At which pressure does the lattice parameter a of Sb4Te3Se3 (C2/m) come to 19.84 Å, within 0.04 Å? We answered this with PBE+D3(BJ) calculations in VASP 6.6.1. Only 0, 1.5, 3 and 6 GPa are available as settings for the runs.

Starting at 6 GPa, we obtain 19.05 Å.

The current result is too low. Because pressure usually shortens the lattice parameters, the search moved to 3 GPa, which gave 19.30 Å.

The step was in the right direction but too short. A run at 1.5 GPa gives 19.52 Å.

A straight line through the last two runs points to about −0.7 GPa. The run at 0 GPa, the nearest setting, gives 19.87 Å.

The result is close enough to 19.84 Å, so no further runs were needed.